## Setting the uniaxial stress of HfMoN2 (Pnnm) through the choice of strain along [010] under uniaxial stress

Using VASP 6.6.1 with PBEsol, we change the strain along [010] under uniaxial stress for HfMoN2 (Pnnm) until its uniaxial stress lies within 0.6 GPa of 3.3 GPa. Calculations are limited to the settings -1, -0.5, +0.5 and +1 %.

The first run, at +1 %, gives 6.3 GPa. The value so far is too high. Since more stretching needs more tensile stress, the next setting is −0.5 %, which gives −3.2 GPa.

A straight line through the last two results points to roughly +0.53 %. We take +0.5 %, the nearest setting available, and get 3.2 GPa. The result is close enough to 3.3 GPa, and the search ends here.

All runs described above appear below in the order in which they were carried out.

| strain (%) | uniaxial stress (GPa) |
|---|---|
| 1 | 6.3 |
| −0.5 | −3.2 |
| 0.5 | 3.2 |